The aim is to find, among 14 crystals with the hcp structure, one with a minimum optical phonon frequency of 101.56 cm⁻¹, give or take 6.00 cm⁻¹. Candidates are calculated one by one with MACE-MPA-0 in MACE. For every candidate, earlier calculations provide the bulk modulus, listed below.

| candidate | bulk modulus (GPa) |
|---|---|
| Sn | 47.3 |
| Cu | 130.3 |
| Os | 431.8 |
| Al | 76.7 |
| Mg | 38.3 |
| Co | 201.2 |
| Na | 7.8 |
| Sc | 39.5 |
| Fe | 203.0 |
| Be | 168.9 |
| Ag | 79.8 |
| Au | 136.3 |
| Ru | 355.2 |
| Hf | 118.8 |

Among crystals with the hcp structure, a higher bulk modulus has mostly gone with a higher minimum optical phonon frequency in earlier results. That is used here to pick candidates.

1. First up is Ag, which gives 62.43 cm⁻¹.
2. Since the value falls short, we turn to Hf, with a higher bulk modulus of 118.8 GPa. The result is 58.39 cm⁻¹.
3. The value for Hf drifted away from the target despite its bulk modulus. So bulk modulus is not all that matters, and the search carries on. Since the value falls short, we turn to Be, with a higher bulk modulus of 168.9 GPa. The result is 476.13 cm⁻¹.
4. By a straight line through the two latest points, the target corresponds to a bulk modulus of about 124.0 GPa. We pick Cu, at 130.3 GPa, and get 105.08 cm⁻¹.

This crystal meets the target, so the search is done.